The question here is what share of S replaced by Se brings the lattice parameter a of Li2MgSnS4 (Pc) to 6.49 Å, to within 0.02 Å. Calculations with PBEsol in GPAW answer it. The settings we could run are 0, 12.5, 50, 75 and 100 %. Nothing in between was computed.

The first calculation, at 100 %, gives 6.76 Å. The value from the first run is too high, and that run used the end setting of the range. So the only settings worth trying are on the opposite side. With 50 % the result is 6.56 Å. The value is closer but not there yet, so 12.5 % is next. It gives 6.45 Å. The target of 6.49 Å lies between the results for 12.5 % and 50 %, which are neighbouring settings, but neither result is within the tolerance. The closest is 12.5 %, with 6.45 Å. A straight line between the two results reaches the target at about 26 %.

Below is the full list of runs, in the order I made them.

```
share replaced (%),a (Å)
100,6.76
50,6.56
12.5,6.45
```